Here we search among 9 crystals that contain oxygen for a maximum zone-centre phonon frequency without LO shift of 446.74 cm⁻¹. A result within 30.00 cm⁻¹ counts as a match. We calculate the candidates one after another with PW91 in GPAW. Before we begin, it helps to look at the mean nearest-neighbour distance of each candidate. The values come from earlier calculations and are shown below.

```
candidate,mean nearest-neighbour distance (Å)
BaTiO3 (cubic perovskite),2.1789
SnO2 (P4_2/nmc),2.0377
BaSnO3 (cubic perovskite),2.2570
HfO2 (P4_2/nmc),2.0785
BaZrO3 (cubic perovskite),2.2840
ZnO (zinc blende),1.9947
TiSiO4 (I-4),1.6673
WO3 (P4/nmm),1.8271
CdO (zinc blende),2.2160
```

Earlier calculations on crystals that contain oxygen show a trend that guides our choice: crystals of this kind with a larger mean nearest-neighbour distance mostly have a lower maximum zone-centre phonon frequency without LO shift.

The first candidate is TiSiO4. Its maximum zone-centre phonon frequency without LO shift comes out as 1057.83 cm⁻¹.

The result is above the target. Moving to a larger mean nearest-neighbour distance leads to BaTiO3, whose mean nearest-neighbour distance is 2.1789 Å. The calculation gives 449.89 cm⁻¹.

This lies close enough to 446.74 cm⁻¹, so the search ends with this crystal after two runs.